There are 10 candidates, all crystals that contain barium. The goal is a volume per atom of 25.0 Å³, with a tolerance of 1.0 Å³. Calculations use PBE in VASP 6.6.1, one crystal at a time.

Each candidate's mean atomic mass is listed below. No calculation is needed for it.

```
candidate   structure  mean atomic mass (u)
BaTi2PbO6       Fm-3m                  53.6
Ba2ZnSb2         Ibam                 116.7
Ba3Ti2RuO9     P4/mmm                  50.2
BaTe        rock salt                 132.5
Ba4TeSe3        Pm-3m                 114.2
BaCoCu9Si4       C2/m                  58.7
BaFeSi         P2_1/c                  73.8
Ba2ScTaO6      P4/mmm                  59.7
Ba5Si3         I4/mcm                  96.4
Ba3La2Bi3       P-4m2                 164.6
```

The choice is guided by earlier results for crystals that contain barium. There, a higher mean atomic mass usually means a larger volume per atom.

The opening candidate, Ba3La2Bi3, yields 41.7 Å³. The value lies above the target. A candidate with a lower mean atomic mass is needed. Ba2ZnSb2, at 116.7 u, gives 36.8 Å³. That is too high. The next candidate has a lower mean atomic mass: BaFeSi, at 73.8 u. It gives 25.5 Å³. This is the crystal sought. The search ends.